### Finding the thickness of a film with (11-20) faces that gives InCdSbS (R3m) a prescribed band gap

At what thickness of a film with (11-20) faces does the band gap of InCdSbS (R3m) come to 1.797 eV? A result within 0.050 eV is accepted, and each run is made with LDA in VASP. Prior to these calculations, each crystal structure was relaxed with r2SCAN. Only a limited set of settings is available for the calculations, namely 4.4, 6.6, 8.8 and 11 Å.

The search is begun at 6.6 Å, where 1.069 eV is found. A value below the target is obtained, and a second point is needed to see the trend. At 11 Å, the result is 0.736 eV. The result moved away from the target. A run is therefore made on the other side, at 4.4 Å, and 1.805 eV is obtained. The target of 1.797 eV is thus met within the tolerance, and the search is complete after three runs.